**On the strain along [1-100] under uniaxial stress required for a given minimum direct gap in GaP (wurtzite)**

At which strain along [1-100] under uniaxial stress does the minimum direct gap of GaP (wurtzite) reach 2.043 eV, within 0.009 eV? This was determined by HSE06@PBE calculations in GPAW. The crystal structures used here had previously been relaxed with PBEsol. Runs can be carried out at 0, +0.5, +1 and +1.5 % and at no other settings.

The first run, at 0 %, gives 2.162 eV. With the first run at the outermost setting and its value too high, only settings on the opposite side are left to consider. The next run, at +1 %, gives 2.045 eV. The search ends at +1 %, where the value of 2.045 eV meets the target. In total, two runs were needed.